Finding the biaxial strain in the (0001) plane that gives LiAlS2 (P3m1) the mean nearest-neighbour distance we want

At what biaxial strain in the (0001) plane does the mean nearest-neighbour distance of LiAlS2 (P3m1) reach 2.2106 Å, to within 0.0020 Å? In this example we answer that question with PBEsol calculations in VASP. We are limited to a fixed set of settings here, namely -3, -1.5, 0, +1.5 and +3 %, so no other values can be chosen.

Our first calculation is at 0 %. The result is 2.2292 Å.

With the value currently too high, we can use the fact that stretching a crystal usually moves its atoms apart. This points us to −3 %, which gives 2.2095 Å.

This lies within the tolerance, so the search is finished after two runs.

An interpolation between the runs suggests that exactly 2.2106 Å lies at about −2.83 %.